**Finding a crystal with a chosen volume per atom among crystals that contain silicon**

Among 9 crystals that contain silicon, we search for one with a volume per atom of 16.78 Å³ within 0.50 Å³, calculating each candidate separately with PBE+U in VASP. For every candidate, the mean atomic mass is known beforehand, as shown below.

| candidate | mean atomic mass (u) |
|---|---|
| Gd2Ga6AuSi4 (R-3m) | 80.17 |
| MnIn6Si2O9 (Fm-3m) | 52.45 |
| GdFe6Si6 (P6/mmm) | 50.83 |
| Eu3In4Si6 (P-3m1) | 83.36 |
| Gd2Lu3Si3 (P6_3/mcm) | 115.46 |
| Gd2Mo4Si5 (Ibam) | 76.25 |
| Gd2MgSi2 (P4/mbm) | 79.00 |
| HfZn2SiO6 (R3) | 43.33 |
| Ba2Eu3Si7 (P-62m) | 77.26 |

For crystals that contain silicon, earlier results show that a higher mean atomic mass mostly goes with a larger volume per atom, and the choice of candidates followed this trend.

We start with HfZn2SiO6, which gives a volume per atom of 10.25 Å³.

The result is below the target, so we choose a crystal with a higher mean atomic mass, namely Gd2Mo4Si5 (76.25 u). It gives 16.56 Å³.

This crystal meets the target within the tolerance, which ended the search after two runs.